A crystal with a set mean nearest-neighbour distance among crystals of two elements

Candidates: 10 crystals of two elements. Wanted: a mean nearest-neighbour distance of 2.36 Å, tolerance 0.02 Å. The mean nearest-neighbour distance is computed candidate by candidate with SevenNet-l3i5 in SevenNet 0.13.0.

Each candidate's mean atomic mass is known in advance:

```
candidate  structure  mean atomic mass (u)
NiMo       CsCl type                    77
Al5Pt         P4/mmm                    55
TiRh7          Fm-3m                    96
Co4N           Pm-3m                    50
TiAu            Pmma                   122
ZnSe            P3m1                    72
V3Pt           Pm-3n                    87
SrO        rock salt                    52
Si2Ge           Imma                    43
CoSi2         P6/mmm                    38
```

Guide for this search: among crystals of two elements, those with a higher mean atomic mass mostly have a larger mean nearest-neighbour distance. This comes from earlier results.

SrO is calculated first. It gives 2.60 Å. That is too high. Next comes a crystal with a lower mean atomic mass: CoSi2, at 38 u. It gives 2.37 Å. This is the crystal that was looked for. The search ends here.